Which of 8 crystals of space group P3m1 has a density of 6.2 g/cm³, within 0.2 g/cm³? We calculate the density with rev-vdW-DF2 in VASP, one candidate at a time. Before the search begins, the mean atomic mass is known for every candidate. The table lists these values.

| candidate | mean atomic mass (u) |
|---|---|
| W4Te7S | 138 |
| Re3WTe5Se3 | 135 |
| V2Mo2Te5Se3 | 97 |
| Cd2SnTeSe2 | 105 |
| As4SeS | 68 |
| AlBAs2 | 47 |
| MgGe2SnO5 | 41 |
| ScAlBN3 | 21 |

In earlier results for crystals of space group P3m1, the mean atomic mass and the density mostly rise together, so a higher mean atomic mass points to a higher density. This guides the choice.

The first candidate is Re3WTe5Se3, with a density of 9.4 g/cm³. The value lies above the target. We therefore choose a crystal with a lower mean atomic mass, namely As4SeS (68 u), which gives 5.3 g/cm³. The linear estimate from the last two results is a mean atomic mass of about 83 u. The closest remaining candidate is V2Mo2Te5Se3, with 97 u, and it yields 7.0 g/cm³. The search ends without finding the crystal. As the rule guiding the search and the results so far suggest, its mean atomic mass should be between 68 u and 97 u. No candidate that has not yet been tried lies in this interval. Of the crystals computed, V2Mo2Te5Se3 gave the closest value, 7.0 g/cm³.